The task is to find, among 12 crystals that contain boron, a crystal whose shear modulus is 114.0 GPa. A deviation of 3.0 GPa is allowed. The calculations use PET-OMat-S in UPET, one crystal after another.

We already know the volume per atom of every candidate from earlier calculations. The values are as follows.

```
candidate,structure,volume per atom (Å³)
Fe3NiB2,Fmm2,9.00
InBAsP,Pmn2_1,19.30
AlBSbAs,Pm,21.27
B6Sb5P,P3m1,17.24
CoPtB2,I-4m2,9.41
CaTiB4C4,P4/m,9.41
NbGe2B,P3m1,17.45
ScVB2O6,R-3,9.85
Hf4TiB5,Immm,13.64
Ce2Pt3Ru3B4,P6/mmm,13.89
FeCoB2,Pbcm,7.88
GaB2PN2,P3m1,9.87
```

What do earlier results tell us? For crystals that contain boron, the shear modulus is mostly lower when the volume per atom is larger. We pick candidates with this in mind.

We start with NbGe2B. The result is 32.1 GPa.

The result lies below the target. So we turn to FeCoB2, which has a smaller volume per atom of 7.88 Å³. Its value is 130.2 GPa.

We are too high. A crystal with a larger volume per atom should help. GaB2PN2 has 9.87 Å³ and gives 53.4 GPa.

Draw a straight line through the last two points. It meets the target near a volume per atom of 8.30 Å³. The closest remaining candidate is Fe3NiB2 (9.00 Å³). The result is 112.5 GPa.

The search ends here, since this crystal is the one we looked for.